## TiTa7Al2C6 (P3m1): adjusting biaxial strain in the (0001) plane to reach a chosen mean nearest-neighbour distance

At which biaxial strain in the (0001) plane does the mean nearest-neighbour distance of TiTa7Al2C6 (P3m1) come to 2.256 Å, within 0.001 Å? We answer this with r2SCAN runs in VASP. We can run the calculations only at -1.5, -1, -0.5 and 0 %.

The run at -0.5 % gives 2.264 Å. The value so far is too high. Since stretching a crystal usually moves its atoms apart, the next run moves to -1 %, which gives 2.259 Å. We fit a straight line to the last two runs, which hits the target near -1.30 %. The run at -1.5 %, closest to that, gives 2.256 Å. The result falls within the tolerance, and the search ends.